Goal: the share of Ga replaced by Al at which the Debye temperature of GaN (zinc blende) reaches 600.2 K, within 20.0 K. Calculations use PBEsol in VASP 6.6.1. The choice is limited to 0, 25, 50, 75 and 100 %. Runs at other settings are not possible.

First setting 100 %. The value comes out as 917.2 K. Run one was at an extreme setting. The value was above the target. Only one direction is left to search. 75 % was tried next. Result: 806.3 K. Drawing a straight line through the two latest runs points to about 29 %. So the next run is at 25 %, which gives 662.7 K. A straight line through the last two runs reaches the target at about 3 %. The nearest available setting is 0 %. It gives 614.0 K. This is within the tolerance. The search ends here.